### Selecting from tin-doped crystals by substitution energy

Using UPET with PET-OMat-S, we calculate the substitution energy of one candidate at a time until one of the 13 tin-doped crystals comes within 0.1 eV of 1.2 eV. The following table gives the change in volume per atom for each candidate, as obtained in earlier calculations.

```json
[
  {"candidate": "Au4PbBi", "crystal structure": "I-4m2", "defect": "Sn-doped, −0.8% biaxial strain in the (001) plane, cell of 24 atoms", "change in volume (%)": -0.4},
  {"candidate": "Nb3Ga", "crystal structure": "Pm-3n", "defect": "Sn-doped, cell of 32 atoms", "change in volume (%)": 1.1},
  {"candidate": "AlInSbAs", "crystal structure": "R3m", "defect": "Sn-doped, cell of 28 atoms", "change in volume (%)": 0.5},
  {"candidate": "Al5InSb6", "crystal structure": "Pm", "defect": "Sn-doped, cell of 24 atoms", "change in volume (%)": 0.2},
  {"candidate": "Ga3In2AsN4", "crystal structure": "P1", "defect": "Sn-doped, cell of 30 atoms", "change in volume (%)": 2.3},
  {"candidate": "GaIn2As3", "crystal structure": "P3m1", "defect": "Sn-doped, cell of 24 atoms", "change in volume (%)": 0.7},
  {"candidate": "SiGe2", "crystal structure": "Pmn2_1", "defect": "Sn-doped, cell of 24 atoms", "change in volume (%)": 2.0},
  {"candidate": "GaAlAs2", "crystal structure": "Cm", "defect": "Sn-doped, cell of 24 atoms", "change in volume (%)": 2.5},
  {"candidate": "BeTe", "crystal structure": "zinc blende", "defect": "Sn-doped, cell of 54 atoms", "change in volume (%)": 0.1},
  {"candidate": "AlAsN2O", "crystal structure": "Cc", "defect": "Sn-doped, cell of 30 atoms", "change in volume (%)": 3.1},
  {"candidate": "ScInO3", "crystal structure": "R3c", "defect": "Sn-doped, cell of 40 atoms", "change in volume (%)": -0.4},
  {"candidate": "AlGa4As5", "crystal structure": "R3m", "defect": "Sn-doped, cell of 40 atoms", "change in volume (%)": 1.5},
  {"candidate": "Sc5In2N7", "crystal structure": "Immm", "defect": "Sn-doped, cell of 28 atoms", "change in volume (%)": -0.3}
]
```

For tin-doped crystals, earlier results give a useful rule: the change in volume per atom and the substitution energy mostly rise together, so a larger change in volume per atom points to a higher substitution energy. We let this guide the search.

We start with Sn-doped Au4PbBi. Its substitution energy is 0.1 eV. We fell short, so next comes Sn-doped GaIn2As3, whose change in volume per atom of 0.7 % is larger. Its result is 0.4 eV. The result is below the target, so the next candidate should have a larger change in volume per atom. We take Sn-doped AlGa4As5, whose change in volume per atom is 1.5 %, and get 0.9 eV. From the last two results, a straight line suggests a change in volume per atom of roughly 2.0 %. Among the candidates still open, Sn-doped SiGe2 is closest with 2.0 %. It gives 0.4 eV. Here the rule of thumb fails: Sn-doped SiGe2 takes us further from the target. The change in volume per atom alone does not decide the result, but we continue. To bring the result up, we pick a crystal with a larger change in volume per atom, namely Sn-doped GaAlAs2 at 2.5 %. The calculation gives 1.2 eV. That is within the tolerance, so this crystal is the one we wanted.